Among 9 films with (11-20) faces, we look for a density of states near the Fermi level of 1.872 states/eV per atom within 0.030 states/eV per atom, computing each candidate with LDA in CP2K.

The table below lists the mean nearest-neighbour distance of each candidate from earlier calculations.

| candidate | crystal structure | film | mean nearest-neighbour distance (Å) |
|---|---|---|---|
| AlBSb2(11-20) | R3m | 6.1 Å | 2.23 |
| La3Cu4Hg2(11-20) | – | 8 Å, Cu at the surface | 2.71 |
| NiS(11-20) | R3m | 4.7 Å | 2.17 |
| Si3Ge2C(11-20) | P3m1 | 7.2 Å | 2.11 |
| Y(11-20) | hcp | 9.0 Å | 3.37 |
| TiNiSi4(11-20) | R-3m | 7.3 Å | 2.30 |
| Ti2CO(11-20) | R-3m | 7.5 Å | 2.02 |
| Al3CoCu(11-20) | P3m1 | 8.1 Å | 2.37 |
| SnC(11-20) | R-3m | 7.1 Å | 1.79 |

The choice follows a trend seen in earlier results for films with (11-20) faces. Those with a larger mean nearest-neighbour distance mostly also have a higher density of states near the Fermi level.

1. We start with Si3Ge2C(11-20). The calculation gives 0.203 states/eV per atom.
2. This is too low, so we take a crystal with a larger mean nearest-neighbour distance next: Y(11-20), whose mean nearest-neighbour distance is 3.37 Å. It gives 1.861 states/eV per atom.

With its value inside the tolerance around the target of 1.872 states/eV per atom, this crystal completes the search after two runs.